### Selecting from crystals that contain aluminium by minimum direct gap

Task: among 9 crystals that contain aluminium, find one whose minimum direct gap is 0.5 eV, within 0.1 eV. Candidates are computed one after another. We use TPSS in VASP. All structures had been relaxed with r2SCAN before this step. For every candidate, the mean atomic mass is already known. It is listed below.

```
candidate,mean atomic mass (u)
AlB3P2N2 (Cm),19
KZr2AlO6 (Amm2),34
Al2B3Sb5 (C2),70
Al4GeSb2Se (I-42m),63
Al2In3Sb5 (C2),101
AlInCdTe2S2 (C2),82
AlGa5As2P4 (Cm),54
LaMgAlO4 (I4mm),36
Al2Ga3Sb5 (C2),87
```

We limit the rule to crystals that contain aluminium. For these, earlier results show that a higher mean atomic mass mostly means a smaller minimum direct gap. The next candidate is chosen accordingly.

We start with Al4GeSb2Se. The result is 0.9 eV. This is too high. So a crystal with a higher mean atomic mass comes next. That is AlInCdTe2S2, with a mean atomic mass of 82 u. It gives 1.3 eV. This result of AlInCdTe2S2 runs against the guide. So the mean atomic mass is not the only thing that counts. We go on with the search. Since the result exceeds the target, Al2In3Sb5 follows, its mean atomic mass being higher at 101 u. The result is 0.5 eV. This crystal meets the target of 0.5 eV. The search stops here.